Target: a minimum direct gap of 1.18 eV within 0.03 eV, among 10 crystals of space group Pm. Each candidate is calculated in turn with HSE06 in VASP. Before these calculations, all structures were relaxed with r2SCAN+D3(BJ). The candidates with their known mean atomic mass:

```
candidate   mean atomic mass (u)
GeSnSe3S                    76.7
WSeS                        98.3
In2SeS                      85.2
Sb4Se3S3                    82.0
ZrTiP2Cl2                   45.3
ZrSnSe2S2                   72.0
HfPt3Se5S3                 104.6
Bi3SbTe6                   151.4
MoSeS                       69.0
SnSeS                       76.6
```

The search is guided by earlier results for crystals of space group Pm: where the mean atomic mass is higher, the minimum direct gap is mostly smaller. Starting with WSeS: minimum direct gap 1.71 eV. Above the target, so a higher mean atomic mass is tried next. Bi3SbTe6, at 151.4 u, gives 0.70 eV. Since the result falls short, the next pick has a lower mean atomic mass: HfPt3Se5S3 at 104.6 u, yielding 1.43 eV. After three runs, the search stops without a result. Its rule and the values found so far call for a mean atomic mass between 104.6 u and 151.4 u, and no candidate left to try lies in that range. The closest value, 1.43 eV, belongs to HfPt3Se5S3.